# Adjusting pressure to reach a set lattice parameter a for TaGeSnC (P3m1)

For TaGeSnC (P3m1), the pressure giving a lattice parameter a of 3.21 Å within 0.01 Å is sought by calculation (PET-MAD-S 1.6, UPET). The calculations can be done at 0, 3, 6 and 12 GPa and at no other settings.

At 6 GPa the first run gives 3.28 Å. So far the value is too high. The next run uses 12 GPa, chosen because pressure usually shortens the lattice parameters. It gives 3.21 Å. That meets the target 3.21 Å within tolerance. Search stopped after two runs.